PET-OMAD-S calculations in UPET 0.3.1 are used to find at which share of Rh replaced by Al the heat capacity at 300 K of ScRh3 (Cu3Au type) equals 22.81 J/(K·mol of atoms), within 0.06 J/(K·mol of atoms). Calculations can be carried out only at the following settings: 0, 33.3, 83.3 and 100 %.

A first run at 0 % yields 24.00 J/(K·mol of atoms). With the first run at the end of the available range and its result too high, all remaining candidates lie on one side. 33.3 % is tried next and gives 23.16 J/(K·mol of atoms). Right direction, but not far enough yet. At 83.3 %, further along, the result is 23.00 J/(K·mol of atoms). A run further on, at 100 %, follows because the last step went the right way but stopped short. It gives 22.82 J/(K·mol of atoms). This meets the target of 22.81 J/(K·mol of atoms) within the tolerance, and no further runs are needed after four runs.